Search among 17 crystals of space group I-42m for a Debye temperature of 259.58 K (tolerance 10.00 K). Each candidate run separately, PBEsol in the unnamed code. Candidates with their volume per atom, as calculated before:

| candidate | volume per atom (Å³) |
|---|---|
| BeAl2SiAs4 | 20.8 |
| Mg2ZnHgS4 | 22.3 |
| GaTlCu2S4 | 19.9 |
| MgAg2SnSe4 | 26.8 |
| Cu3PS4 | 16.8 |
| ZnCu2GeTe4 | 26.6 |
| ZnCu2GeS4 | 18.2 |
| Mg2InAgS4 | 23.2 |
| Mg2AlAuTe4 | 31.3 |
| Mg2GaCuSe4 | 23.7 |
| AlCd2AgSe4 | 26.0 |
| Mg2AlAgSe4 | 25.1 |
| Zn2AlCuTe4 | 27.4 |
| CdAu2SnTe4 | 32.5 |
| Cu2HgSiTe4 | 27.3 |
| MgCd2HgS4 | 24.3 |
| HfZnGa2N4 | 12.3 |

The choice of candidates relies on earlier results for crystals of space group I-42m, in which a larger volume per atom has mostly come with a lower Debye temperature. The first candidate, Mg2GaCuSe4, gives 248.20 K. This is too low, so the next candidate has a smaller volume per atom: Mg2ZnHgS4, with 22.3 Å³. It gives 265.20 K. This is the crystal sought. Search closed.